Goal: find, among 12 crystals that contain silicon, one with a volume per atom of 27.07 Å³ (±0.50 Å³). Each candidate is calculated in turn with r2SCAN in VASP 6.6.1.

The mean atomic mass is already known for each candidate:

```
candidate   structure  mean atomic mass (u)
Mg2TiSiO6          R3                    22
Si2PN3           P2_1                    22
TiNiSi4        P4/mmm                    36
Si5Pb3           Pmm2                    95
GaCuSiO4         C2/m                    32
HfWSiGeO8         P-1                    49
CoSi        NiAs type                    44
TiRuSi2        P4/mmm                    51
TiNi3Si3Ge         Pm                    48
SiSb           P6/mmm                    75
TiSiO4           Cmmm                    23
Ti3SiO8            Pm                    25
```

Going by past results for crystals that contain silicon, those with a higher mean atomic mass mostly show a larger volume per atom, and the candidate is chosen accordingly.

TiNi3Si3Ge goes first and gives a volume per atom of 13.17 Å³.

As the value fell short of the target, Si5Pb3, whose mean atomic mass is higher at 95 u, was calculated next and gave 26.82 Å³.

So this one matches 27.07 Å³, and the search ends here.